**Selecting from crystals that contain arsenic by density**

Which of 11 crystals that contain arsenic has a density of 4.879 g/cm³, within 0.200 g/cm³? We calculate the density for one candidate at a time, with PBEsol in VASP.

Each candidate comes with a known mean atomic mass, listed below.

```
candidate     structure  mean atomic mass (u)
TaNb3AsP3            Cm                  78.4
Al2Ga2SbAs2P         Cm                  62.0
MgHgGe2As4          I-4                  83.7
Al6As5N            P31m                  45.9
Al2GaAsN2          P3m1                  37.8
ZrZn4As2P2       P4/mmm                  62.7
Mg2GeSnAs2P2         C2                  56.5
TaNb2VAs2P2        Pmm2                  78.7
SbAs                 C2                  98.3
Mg3Si2GeAs6        P31m                  54.3
AlGa2As2N         I-4m2                  55.0
```

The choice follows a trend from earlier results for crystals that contain arsenic: a higher mean atomic mass mostly comes with a higher density.

1. We start with TaNb2VAs2P2. The result is 8.321 g/cm³.
2. The result lies above the target. The next candidate needs a lower mean atomic mass. We take Al2GaAsN2 (37.8 u) and get 4.563 g/cm³.
3. A straight line through the two latest results points to a mean atomic mass near 41.2 u. The remaining candidate closest to this is Al6As5N (45.9 u). The calculation yields 3.782 g/cm³.
4. The rule of thumb fails for Al6As5N. Its value moves the wrong way. The mean atomic mass explains only part of the trend. The search continues. We need a higher value, so we move to a higher mean atomic mass. AlGa2As2N has 55.0 u and gives 4.966 g/cm³.

So this crystal is the one we want. The search ends.